# Search among crystals that contain gold for a target transverse speed of sound

Here, 16 crystals that contain gold are candidates, and the task is to find one whose transverse speed of sound is 1.493 km/s, within 0.020 km/s. Transverse speed of sound is calculated for each in turn with EAM in LAMMPS.

The table below lists the volume per atom of each candidate, taken from earlier calculations.

```
candidate           volume per atom (Å³)
FeAu7 (Fm-3m)                       16.2
Ag6AuPd (P4/mmm)                    16.6
Ag5Au4 (I4/mmm)                     16.9
AuPd (P4/mmm)                       15.8
Cu6Au (R-3m)                        12.8
Ag3Au2Pt (C2)                       16.2
Fe2Ni2AuPt3 (Pmm2)                  13.0
TiAu7Pt (Imm2)                      17.0
Ag2Au7 (P-31m)                      16.9
Cu2AgAu (I4/mmm)                    14.6
Ni3Au (R-3m)                        12.7
Cu6AuPt (Fm-3m)                     12.4
FeAu3 (Cu3Au type)                  15.5
Cu3Au5 (I4/mmm)                     14.6
TiAu4Pt4 (Cm)                       16.1
AgAuPd2 (Pmm2)                      15.8
```

In earlier results for crystals that contain gold, crystals with a larger volume per atom mostly show a lower transverse speed of sound, and the candidates are chosen accordingly.

TiAu7Pt is the first candidate. Its transverse speed of sound is 1.221 km/s. Since the result is too low, Cu2AgAu is chosen for its smaller volume per atom (14.6 Å³). It gives 1.536 km/s. FeAu3 follows, as its volume per atom of 15.5 Å³ is larger and the last result was too high. The result is 1.642 km/s. FeAu3 moved the result away from the target. Volume per atom is evidently not the only factor, and the search continues. Since the result is too high, Ag5Au4 is chosen for its larger volume per atom (16.9 Å³). It gives 1.499 km/s. With the target of 1.493 km/s met within the tolerance, this crystal is the one that was looked for.